## Which of the crystals of space group P4/nmm that contain fluorine reaches the wanted minimum direct gap

Which of 11 crystals of space group P4/nmm that contain fluorine reaches a minimum direct gap of 8.33 eV, within 0.20 eV? To answer this, the minimum direct gap is computed with GLLB-SC in GPAW 26.7.0 for one candidate at a time. Structural relaxation was carried out earlier with PBEsol, and the relaxed structures served as input for these calculations.

The mean atomic mass of every candidate is already known and is listed in the table below.

| candidate | mean atomic mass (u) |
|---|---|
| PbClF | 87 |
| PbIF | 118 |
| SrCdSbF | 85 |
| SrIF | 78 |
| BaCuSF | 63 |
| BaIF | 94 |
| SrCdF4 | 46 |
| PbBrF | 102 |
| BaBrF | 79 |
| BaClF | 64 |
| SrBrF | 62 |

Among crystals of space group P4/nmm that contain fluorine, earlier results show that those with a higher mean atomic mass mostly have a smaller minimum direct gap. This guides the choice of the next candidate. Starting the search, BaIF is calculated first and gives 6.48 eV. The result falls short of the target, so the search moves to BaBrF, whose mean atomic mass of 79 u is lower. It gives 8.31 eV. With this value the crystal meets the requirement, and no further candidates need to be calculated.